For CdTe (wurtzite), the task is to tune the thickness of a film with (11-20) faces until the band gap is 1.399 eV to within 0.030 eV. The calculations were done with optB88-vdW in CP2K. Only 6.9, 9.2, 11.5 and 13.8 Å are available as settings for the runs, so intermediate values can't be checked directly.

The first run, at 13.8 Å, gives 1.251 eV. That first value was too low, and because it came from the setting at the edge of the range, there's just one direction left to try. 9.2 Å came next and gave 1.580 eV. The target lies between the results at 9.2 Å and 13.8 Å, so the next run is at 11.5 Å, in between. It gives 1.390 eV. This one is inside the tolerance, which ends the search.